For Si4GeSnO12 (C2), the question is which pressure yields a lattice parameter b of 4.768 Å, within 0.010 Å. The answer is sought through rigid-ion Morse calculations performed with LAMMPS. Calculations are available only at the following settings: 0, 2, 4 and 8 GPa.

A first calculation is made at 0 GPa, with the result 4.880 Å.

At this stage the result is too high. It is known that pressure usually shortens the lattice parameters. The search therefore moves to 2 GPa, where the value is 4.765 Å. This meets the target within the tolerance. The search concludes after two runs.